Here, 9 crystals of space group I-4 are candidates. One of them should have a minimum direct gap of 1.448 eV, within 0.200 eV. The candidates are calculated one by one with HSE06@PBE, using GPAW. Relaxation of the structures was done beforehand, with r2SCAN. Known values of mean atomic mass are given for all candidates in the following table.

```
candidate   mean atomic mass (u)
BeCdSn2P4                     60
ZnAl2S4                       35
Hf2NbGaO8                     54
Sr2WTeO8                      51
KLaZrHfO6                     54
Cd4HgTe5                     129
Hf2SiGeO8                     49
Ga2HgTe4                     121
MgZnSi2As4                    56
```

Earlier results for crystals of space group I-4 show that those with a higher mean atomic mass mostly have a smaller minimum direct gap. This is used to guide the choice.

For MgZnSi2As4, taken first, a minimum direct gap of 1.801 eV is found.

The result is too high. A higher mean atomic mass is therefore sought. BeCdSn2P4 is chosen (60 u), and it gives 1.526 eV.

The crystal sought has therefore been found.